The aim is to find, among 11 crystals that contain iridium, one with a density of 10.4 g/cm³, within 0.3 g/cm³. Candidates are calculated one after the other with HSE06 in the unnamed plane-wave code. The following table gives the mean atomic mass of each candidate, known before the search.

| candidate | structure | mean atomic mass (u) |
|---|---|---|
| Al7Ir | Cmmm | 47.6 |
| NiIrSi2 | Pmc2_1 | 76.8 |
| Ni2Ir2SiGe | P4mm | 100.4 |
| Ta2IrW | Heusler | 184.5 |
| IrRuO4 | I4_1md | 59.5 |
| TiMnIrGe | F-43m | 91.9 |
| Zr3Mn3Ir3Si2Ge | Imm2 | 95.3 |
| IrMo | Pmma | 144.1 |
| IrO2 | rutile | 74.7 |
| In3Ir2 | P-3m1 | 145.8 |
| NiIrGe2 | Pmc2_1 | 99.0 |

Earlier results for crystals that contain iridium show that those with a higher mean atomic mass mostly have a higher density. This guides the choice of candidates.

1. The first candidate is IrMo. Its density comes out as 16.5 g/cm³.
2. Since the value is above the target, the search moves to a lower mean atomic mass. IrO2, at 74.7 u, yields 11.9 g/cm³.
3. The last two results define a straight line that reaches the target at a mean atomic mass of about 52.1 u. The next candidate, Al7Ir (47.6 u), gives 5.2 g/cm³.
4. Since the value is below the target, the search moves to a higher mean atomic mass. IrRuO4, at 59.5 u, yields 9.6 g/cm³.

The search ended without a match. From the results so far and the search rule, the wanted crystal should have a mean atomic mass between 59.5 u and 74.7 u. No untried candidate lies in that range. Closest result: IrRuO4, with 9.6 g/cm³.